**CaV4CuO12 (P-1): biaxial strain in the (001) plane required for a given in-plane stress**

Problem: at which biaxial strain in the (001) plane does the in-plane stress of CaV4CuO12 (P-1) reach -0.472 GPa, within 0.100 GPa? Calculations with PBE in VASP 6.6.1 answer this. The calculations are restricted to the settings -1.5, -0.75, +0.75 and +1.5 %.

Starting at +0.75 % gives 0.528 GPa. The value so far is too high. Since more stretching needs more tensile stress, the next run uses -1.5 %. It gives -1.080 GPa.

Fitting a straight line to the last two runs gives roughly -0.65 %. The closest setting is -0.75 %, where the value is -0.513 GPa. The deviation from the target -0.472 GPa is within the tolerance. The search ends here.